**Finding the thickness of a film with (100) faces that gives Al2AsP (P-4m2) a chosen mean nearest-neighbour distance**

We want to find the thickness of a film with (100) faces at which Al2AsP (P-4m2) has a mean nearest-neighbour distance of 2.3810 Å, give or take 0.0007 Å. To get there we run PET-MAD-S 1.6 calculations in UPET 0.3.1. The list of possible settings is short: 6, 9.9, 13.9 and 17.9 Å. Nothing outside that list can be run.

Starting at 13.9 Å, we get 2.3862 Å.

That is too high, and from one run we can't tell which way to go. So we try 6 Å as well, which gives 2.3773 Å.

The runs at 6 Å and 13.9 Å bracket the target. At 9.9 Å, between them, we get 2.3813 Å.

That is within the tolerance of the target, so the search ends here.